**Search among films that contain lanthanum for a crystal with the wanted surface energy**

Candidates come from a set of 8 films that contain lanthanum, and SevenNet-l3i5+D3(BJ) calculations in SevenNet 0.13.0 give the surface energy of each in turn until one reaches 0.818 J/m², within 0.020 J/m².

Earlier calculations give the mean nearest-neighbour distance of each candidate, as listed below.

```
candidate        crystal structure    film  mean nearest-neighbour distance (Å)
LaTaSiGeO8(100)              I-4m2   3.5 Å                                 1.78
LaCuSeO(100)                P4/nmm   8.0 Å                                 2.34
Ba2LaNbO6(010)                C2/m   9.2 Å                                 2.18
La2SO2(10-11)                P-3m1  12.4 Å                                 2.49
LaYO3(11-20)                  P3m1   3.8 Å                                 2.19
BaLa2HfO6(001)              P2_1/c   4.4 Å                                 2.17
LaClO(100)                  P4/nmm   4.1 Å                                 2.51
La2O3(0001)                  P-3m1   6.2 Å                                 2.42
```

For films that contain lanthanum, earlier results indicate that the mean nearest-neighbour distance and the surface energy mostly move in opposite directions. The search therefore picks candidates by their mean nearest-neighbour distance.

We start with LaClO(100), which gives 0.611 J/m². Since the value is too low, the next choice is LaCuSeO(100), with a smaller mean nearest-neighbour distance of 2.34 Å. The calculation returns 1.002 J/m². Joining the last two results by a straight line gives a mean nearest-neighbour distance of roughly 2.42 Å. We take La2O3(0001) (2.42 Å), the nearest candidate left, and obtain 0.921 J/m². Too high, so we turn to La2SO2(10-11), whose mean nearest-neighbour distance of 2.49 Å is larger. It gives 0.812 J/m². With this result, the crystal matches the target, and the search finishes.